**A search among crystals of space group C2/m for a given effective hole mass**

The aim is to find, among 15 crystals of space group C2/m, one whose effective hole mass is 2.369 mₑ within 0.100 mₑ. Candidates are done one at a time, with PBE in CP2K.

The candidates and their minimum direct gaps from earlier calculations are listed in the table.

| candidate | minimum direct gap (eV) |
|---|---|
| Ti3GeO8 | 1.3 |
| Hf3SnO8 | 2.5 |
| ZrSiSn2O8 | 2.0 |
| Sr2HfSnO6 | 3.8 |
| CdPb5Te6 | 0.9 |
| Hf3SiO8 | 2.8 |
| HfSiSn2O8 | 2.0 |
| BaCa3O4 | 3.1 |
| Sc2AlInN4 | 1.8 |
| GaBiO3 | 1.7 |
| MgPbC2N4 | 1.6 |
| Mg4SiGeO8 | 3.1 |
| BaSi2O5 | 4.0 |
| MgSiO3 | 4.7 |
| NaAg4I5 | 1.4 |

Earlier results for crystals of space group C2/m show that a larger minimum direct gap mostly goes with a larger effective hole mass. This guides the choice among the candidates.

The search starts with CdPb5Te6, whose effective hole mass is 0.176 mₑ.

The result lies below the target. Next is Sr2HfSnO6, with a larger minimum direct gap of 3.8 eV. It gives 2.107 mₑ.

A linear estimate from the last two results gives a minimum direct gap of about 4.2 eV. The nearest remaining candidate is BaSi2O5, with 4.0 eV. Its result is 2.347 mₑ.

This is the crystal that was sought. The search ends.